The task is to determine at which shear strain between [100] and [010] the band gap of GeSnTeSe (Pm) comes to 0.710 eV within 0.005 eV. Each run is an r2SCAN+rVV10 calculation in VASP 6.6.1. We are restricted to the settings 0, +1.8, +3.6 and +5.4 %, and no other runs can be performed.

A first calculation at 0 % yields 0.720 eV. The value from the first run, made at an extreme setting, is too high. Because no setting lies further out on that side, the search must turn toward the others, and the next run, with +3.6 %, gives 0.670 eV. With the target bracketed by the runs at 0 % and +3.6 %, we take +1.8 % as the next setting and find 0.707 eV. The result lies within the tolerance, and the search for 0.710 eV is complete after three runs.